This search looks for the pressure at which the mean nearest-neighbour distance of BaF2 (fluorite) equals 2.671 Å, with a tolerance of 0.005 Å. The calculations are done with PBEsol in GPAW 26.7.0. Runs can be performed at 0, 2.5, 5, 7.5 and 10 GPa and at no other settings.

The first run, at 2.5 GPa, gives 2.636 Å. So far the result is too low. It is known that pressure usually brings the atoms closer together. The search therefore moves to 0 GPa, which gives 2.669 Å. With the target at 2.671 Å, the result falls within the tolerance. The search therefore stops.